Biaxial strain in the (001) plane required for a given mean nearest-neighbour distance in WMo (CsCl type)

The biaxial strain in the (001) plane giving a mean nearest-neighbour distance of 2.712 Å ± 0.002 Å for WMo (CsCl type) is sought. Runs are made with PBEsol in VASP. Only the settings -1, 0, +1 and +2 % are available for calculation.

A first run at 0 % gives 2.722 Å.

Because stretching a crystal usually moves its atoms apart, and the value obtained so far is too high, the search was moved to −1 %. This run gave 2.711 Å.

The result lies within the tolerance of the target, so the search was ended after two runs.

For exactly 2.712 Å, interpolation between runs gives about −0.91 %.